# Finding the pressure that gives MoAsBr (R3m) a target band gap

The task is to find the pressure at which the band gap of MoAsBr (R3m) reaches 0.387 eV, within 0.004 eV. Each run is a PBE+D3(BJ) calculation in GPAW. Calculations can be performed at 0, 0.5, 1 and 2 GPa only.

A first calculation at 0 GPa gives 0.409 eV.
With the first run at an end of the range and its value too high, only one direction is left to explore. The workflow continues with 1 GPa: 0.365 eV.
A straight line through the last two runs reaches the target at about 0.50 GPa. The nearest available setting is 0.5 GPa, which gives 0.386 eV.
This is within the tolerance of the target, and the search ends after three runs.